The question is which of 10 crystals that contain chromium has a Young's modulus of 167.10 GPa, within 10.00 GPa. The Young's modulus is calculated with SevenNet-l3i5 in SevenNet 0.13.0, one candidate at a time. Previously calculated values of the volume per atom are shown below. Each row is one candidate.

| candidate | structure | volume per atom (Å³) |
|---|---|---|
| Cr2Mo2C3 | C2/m | 10.92 |
| Hf2Cr3CN4 | R-3m | 10.18 |
| Cr2CdS4 | spinel | 19.66 |
| Na2CrO2 | Immm | 13.95 |
| Mn2CrGaN | P4/mmm | 10.85 |
| Cr2Al2C3 | C2/m | 10.24 |
| NbCrC | P3m1 | 12.29 |
| Cr8BC3 | P422 | 9.12 |
| ZnCr4SnC2 | P-6m2 | 12.02 |
| Ti3CrC2N2 | Cmmm | 9.61 |

Earlier results for crystals that contain chromium show a trend. Those with a larger volume per atom mostly have a lower Young's modulus. This trend guides the choice of candidates.

The search starts with Cr2CdS4. The result is 71.98 GPa. The value is too low. The next crystal, Na2CrO2, has a smaller volume per atom of 13.95 Å³. The result is 70.48 GPa. This goes against the rule of thumb. Na2CrO2 moved the result away from the target. Factors other than the volume per atom play a part. To bring the value up, Cr2Mo2C3 follows, whose volume per atom of 10.92 Å³ is smaller. Result: 171.56 GPa. The search is complete after three runs. This crystal meets the target.